Finding the biaxial strain in the (0001) plane that gives Mo2TeSe2S (P3m1) a set band gap

Quantum ESPRESSO calculations with LDA guide the search. The target is a band gap of 0.505 eV for Mo2TeSe2S (P3m1), within 0.020 eV. We vary the biaxial strain in the (0001) plane. rev-vdW-DF2 provides the relaxed structures. The calculations here start from them. We can run the calculation only at 0, +0.5, +1 and +1.5 %.

We begin with +1.5 %. This gives 0.299 eV.

With the first run placed at the extreme end of the range and its result too low, the search could only move in one direction. +1 % was therefore tried next, giving 0.382 eV.

We are closer but not there. So we continue to +0.5 % and get 0.469 eV.

The direction is right, the step too short. At 0 % the result is 0.558 eV.

No setting meets the target of 0.505 eV. The settings 0 % and +0.5 % are neighbours, and the target lies between their results. Neither result falls within the tolerance. The closest is +0.5 %, with 0.469 eV. A straight line between the two results reaches 0.505 eV at about +0.30 %.

Each run from the steps above has one row in the table. The rows follow the order of the runs.

| strain (%) | band gap (eV) |
|---|---|
| 1.5 | 0.299 |
| 1 | 0.382 |
| 0.5 | 0.469 |
| 0 | 0.558 |